Which biaxial strain in the (0001) plane brings the minimum direct gap of KSrCO3F (P-6m2) to 4.304 eV, within 0.004 eV? Calculations with AM05, carried out in Quantum ESPRESSO, settle this. Only the settings -3, -2, -1 and 0 % can be computed.

At 0 %, the calculation yields 4.266 eV.

With the first run at the edge of the range and its value too low, one side of the range is closed. The next run is at -2 %. Its value is 4.331 eV.

A straight line through the last two runs reaches the target at about -1.2 %. The nearest available setting is -1 %, and it gives 4.301 eV.

This value is close enough to the target of 4.304 eV. No further run is needed.